# Selecting among crystals of space group Pm-3m by their densities

Among 16 crystals of space group Pm-3m, I look for a density of 1.411 g/cm³ within 0.300 g/cm³. Each candidate is calculated in turn with PBEsol in the unnamed code. Below, the candidates are listed with their mean atomic mass, which is already known.

| candidate | mean atomic mass (u) |
|---|---|
| Zr | 91 |
| Na | 23 |
| Mn3GaC | 49 |
| Sr3SbN | 80 |
| Sr | 88 |
| Be | 9 |
| Mg | 24 |
| Hg | 201 |
| Ge | 73 |
| TiO | 32 |
| Zn | 65 |
| Sr3AsN | 70 |
| Mn3GeN | 50 |
| In3HSe | 85 |
| Mo | 96 |
| Ti3AlC | 37 |

I guide the selection by a trend seen in earlier results for crystals of space group Pm-3m: a higher mean atomic mass mostly comes with a higher density.

I begin with Zn and find a density of 6.435 g/cm³.

Too high. A crystal with a lower mean atomic mass comes next, namely Be at 9 u, which gives 1.471 g/cm³.

This crystal matches the target of 1.411 g/cm³ within the tolerance, so it is the one I was looking for. The search took two runs.